Matching the band gap of SiO2 (rutile) to a goal through the biaxial strain in the (001) plane

The question here is at which biaxial strain in the (001) plane the band gap of SiO2 (rutile) reaches 7.89 eV, within 0.02 eV. We answer it with G0W0@LDA calculations in ABINIT. All calculations start from crystal structures relaxed with PBEsol. The available settings are limited to -0.75, 0, +0.75 and +1.5 %.

The first calculation is done at −0.75 %. It comes out at 8.18 eV. The first run already used a setting at one end of the range, and its result came out too high. That leaves only the settings on one side, so the next run uses 0 %, which gives 8.03 eV. The last two runs, joined by a straight line, put the target at roughly +0.70 %. At +0.75 %, the closest setting to that, the result is 7.89 eV. This lies within the tolerance around the target of 7.89 eV, and the search stops after three runs.